We wanted to find the share of Zn replaced by Mg at which ZnS (zinc blende) had a Young's modulus of 75 GPa, give or take 2 GPa. For that we ran PET-OMAD-S in UPET. Only the settings 0, 25, 50, 75 and 100 % are admissible for the calculations.

We started at 50 % and got 62 GPa. Since the result was too low and one run said nothing about the direction, the next run went at 75 %. It came out at 53 GPa. Going by a straight line through the two latest results, the target sat at roughly 14 %. The closest setting on offer was 25 %, which came out at 74 GPa. That fell inside the tolerance, and we were done after three runs.